The aim is to find the biaxial strain in the (0001) plane at which the maximum atomic spin moment of V2Te3 (R-3) equals 2.072 μB to within 0.005 μB. I use optB86b-vdW calculations carried out with VASP. For the crystal structures, I relied on a prior relaxation performed with PBE. The settings available to me were -2, -1, 0, +1 and +2 %, and I have no results in between.

A first calculation at 0 % results in 2.029 μB. This is too low, and a single run does not show which direction to take, so I run a second calculation at −2 %. It gives 1.966 μB. Following a straight line through the last two runs, the target should lie near +1.4 %. The nearest available setting, +1 %, gives 2.051 μB. A linear estimate from the last two points gives about +1.7 %. I therefore run at +2 %, the nearest available setting, and get 2.069 μB. This is close enough to 2.072 μB to meet the tolerance, and I stopped there.

The following table collects these runs in the order I made them.

\begin{tabular}{lr}
\hline
strain (\%) & max. spin moment of an atom (μB) \\
\hline
0 & 2.029 \\
-2 & 1.966 \\
1 & 2.051 \\
2 & 2.069 \\
\hline
\end{tabular}